Calculations with G0W0@PBE in VASP were run on 11 crystals of four elements, one at a time, to find one whose band gap reached 1.25 eV within 0.09 eV. Geometry: relaxed with rVV10 prior to the calculations recorded here. Known beforehand, the mean atomic mass of each candidate is listed below.

| candidate | structure | mean atomic mass (u) |
|---|---|---|
| SrPbPBr | Pmm2 | 101 |
| GaB2PN2 | Cm | 25 |
| GaAsP2Te6 | R3 | 97 |
| Ba2TiSnO6 | P4/mmm | 54 |
| Ge2SnPbSe4 | Pm | 98 |
| AlB2AsN2 | Cm | 25 |
| WMoSe2S2 | P-6m2 | 84 |
| Sr2TiSnO6 | P4/mmm | 44 |
| SrPbPCl | Pmm2 | 90 |
| PbAs2Te2S2 | R-3m | 97 |
| Ga4TeSeS2 | P3m1 | 69 |

Guide for the choice: in earlier results for crystals of four elements, those with a higher mean atomic mass mostly had a smaller band gap.

The first crystal calculated was GaAsP2Te6, with a result of 0.58 eV. Too low, so a crystal with a lower mean atomic mass was taken next: WMoSe2S2 (mean atomic mass 84 u). It gave 1.22 eV. The value fell within the tolerance, so the search ended with this crystal.